Matching a target formation energy within a set of crystals of space group P2/c

A search is made among 17 crystals of space group P2/c for a formation energy of -2.12 eV/atom, within 0.10 eV/atom. One candidate at a time is calculated, with r2SCAN in VASP 6.6.1.

Known mean nearest-neighbour distance of the candidates, from previous calculations:

\begin{tabular}{lr}
\hline
candidate & mean nearest-neighbour distance (Å) \\
\hline
ScTaO4 & 1.9574 \\
Hf2N2O & 2.0780 \\
VInO4 & 1.8395 \\
Na3BiO4 & 2.1886 \\
AlAgMo2O8 & 1.8499 \\
ScNbO4 & 1.9439 \\
InAgW2O8 & 1.9094 \\
TiMoSi4 & 2.5014 \\
TaBi2AsO8 & 1.8726 \\
AgAuSn8 & 2.9002 \\
YNbO4 & 1.9686 \\
SiGeSn2 & 2.5727 \\
TaNbBi2O8 & 1.9370 \\
ZrTiSi4 & 2.5675 \\
SiGeO4 & 1.7837 \\
GaInAg2O4 & 2.0518 \\
LaNbO4 & 1.9947 \\
\hline
\end{tabular}

Among crystals of space group P2/c, a larger mean nearest-neighbour distance has mostly gone with a higher formation energy in earlier results. The choice is guided by this.

A first calculation, for VInO4, gives -2.26 eV/atom. Below target, so the next candidate has a larger mean nearest-neighbour distance: TaBi2AsO8 at 1.8726 Å, giving -1.86 eV/atom. The result is too high, so a crystal with a smaller mean nearest-neighbour distance is taken next: AlAgMo2O8, with 1.8499 Å. It gives -2.16 eV/atom. This crystal is the one sought, and the search ends.